AlInAsP (Pmm2): finding the biaxial strain in the (001) plane that gives the wanted in-plane stress

The task: find the biaxial strain in the (001) plane at which AlInAsP (Pmm2) has an in-plane stress of -0.767 GPa, within 0.100 GPa. We use PW91 in GPAW for each run. Pick from -1.5, -0.75, +0.75 and +1.5 %. Those are the only settings we can run.

First run: at +0.75 %, we get 0.709 GPa. With the value too high, we look to what we know: more stretching needs more tensile stress. This points to -0.75 %, which gives -0.743 GPa. Good, that is within the tolerance. No more runs are needed.